This search looks for the biaxial strain in the (110) plane that brings the strain normal to the plane of ZnAg2SnS4 (I-42m) to -1.23 %, with a tolerance of 0.10 %, using PET-MAD-S 1.6 calculations run in UPET. Only the settings -1.5, -0.75, +0.75 and +1.5 % were available for the runs.

A first calculation at -0.75 % gives a value of 0.73 %. With the value too high, the choice of the next setting follows from the fact that a crystal that is stretched in a plane usually gets thinner across it. Accordingly, +0.75 % is tried next, and it yields -0.65 %.

From a straight line through the latest two values, the target falls at roughly +1.38 %. Running the nearest setting, +1.5 %, gives -1.28 %. This is within the tolerance, and the search ends with three runs in total.